Calculations with PET-OMAD-S in UPET are used to find the strain along [100] under uniaxial stress at which Si3GeO8 (P-4) has a density of 2.555 g/cm³, to within 0.004 g/cm³. Calculations are available for 0, +1, +2 and +3 % only.

The search is started at 0 %, which gives 2.580 g/cm³. It is known that stretching a crystal usually lowers its density. As the current value is too high, +2 % is run next and gives 2.527 g/cm³.

The target is estimated at about +0.9 % by a straight line through the last two points. A run at +1 %, the nearest available setting, gives 2.554 g/cm³. The target is thus met within the tolerance after three runs.